Among 11 crystals of space group R-3c, the one with a minimum direct gap of 3.10 eV is to be found, to within 0.20 eV. The candidates are calculated one at a time in GPAW with LDA. The crystal structures used here had been relaxed beforehand with a different method, r2SCAN.

Before the search is started, the mean atomic mass is known for every candidate, as shown below.

```
candidate  mean atomic mass (u)
LuScO3                    53.58
Y2O3                      45.16
CaCO3                     20.02
LuYO3                     62.37
Lu2Se3                   117.37
Lu2S3                     89.22
Lu2O3                     79.59
LiTaO3                    47.18
Lu2Te3                   146.55
LuBO3                     46.76
LuAsO3                    59.58
```

The choice of candidates can be guided by earlier results for crystals of space group R-3c. In those, the minimum direct gap was mostly smaller when the mean atomic mass was higher.

The search is started with CaCO3. Its minimum direct gap comes out as 5.07 eV. The value is too high. The next candidate is therefore LuYO3, whose mean atomic mass of 62.37 u is higher, and 2.94 eV is found for it. This result lies within the tolerance, and the search among the crystals is stopped here after two runs.